This page records a search among 13 crystals that contain cadmium for a formation energy of -1.14 eV/atom (tolerance 0.08 eV/atom). Each candidate was calculated individually with vdW-DF-cx as implemented in SIESTA. The table below gives, for each candidate, the volume per atom obtained in earlier calculations.

\begin{tabular}{lrr}
\hline
candidate & structure & volume per atom (Å³) \\
\hline
Mg2ZnCdS4 & Cm & 22.999 \\
Mg2ZnCdTe4 & Cm & 33.346 \\
Mg3Zn2CdO6 & Pm & 12.859 \\
CdHgSeS & P3m1 & 26.721 \\
LiCdBi & half-Heusler & 26.378 \\
Mg2ZnCdSe4 & Cm & 26.660 \\
Cd6TeSe2S3 & P31m & 28.123 \\
Sr3CdFe2O6 & C2/m & 13.895 \\
ZnCdO2 & P3m1 & 13.892 \\
CaCdO2 & P4/mmm & 14.295 \\
Ba2SrCdFe2O6 & C2/m & 15.183 \\
ZnCdAs4 & F222 & 23.657 \\
CdHg4Te5 & I-4m2 & 35.193 \\
\hline
\end{tabular}

Within crystals that contain cadmium, the volume per atom and the formation energy have mostly risen together in earlier results, those with a larger volume per atom having a higher formation energy. The next candidate is chosen accordingly. The value obtained for ZnCdO2, the starting candidate, is -1.40 eV/atom. The value lies below the target. Ba2SrCdFe2O6, whose volume per atom is larger at 15.183 Å³, is therefore calculated next and gives -2.11 eV/atom. Against the rule of thumb, Ba2SrCdFe2O6 takes the result further from the target. This indicates that the volume per atom does not account for everything, and the search is continued. As the result falls short of the target, the search moves to a larger volume per atom. The next candidate, Mg2ZnCdS4 (22.999 Å³), yields -1.15 eV/atom. Since the value is within the tolerance, this crystal is identified as the one sought, and no further candidates need to be examined.